Here is the question. At which biaxial strain in the (010) plane does the in-plane stress of La2AlGa3Ni2 (Amm2) reach 2.5 GPa, within 0.5 GPa? We answer it with MACE-MPA-0 calculations in MACE 0.3.16. Nothing between the listed points is computed. The available settings are -3, -1.5, +1.5 and +3 %.

First try: +3 %. That gives 4.1 GPa.

Right now we are too high. From physics, more stretching needs more tensile stress. So the next run should use −1.5 %. That run gives −2.5 GPa.

Use the last two points for a linear estimate. That gives about +1.9 %. The available setting nearest to it is +1.5 %, with 2.2 GPa.

This meets the target 2.5 GPa within the tolerance. No more runs are needed.